# Adjusting biaxial strain in the (001) plane to obtain a given lattice thermal conductivity at 300 K for SrO (rock salt)

For SrO (rock salt), we seek the biaxial strain in the (001) plane that brings the lattice thermal conductivity at 300 K to 8.2 W/(m K), allowing a deviation of 0.2 W/(m K). The values come from UPET calculations with PET-OMAD-S. Calculations are available at 0, +0.75, +1.5 and +2.25 % and at no other settings.

At +2.25 %, the starting point, the result is 5.7 W/(m K).

Too low a value from the first run, made at the end of the available range, leaves only one direction open. The next run therefore uses +0.75 % and gives 8.2 W/(m K). Here the result agrees with the target of 8.2 W/(m K) to within the tolerance, and the search closes after two runs.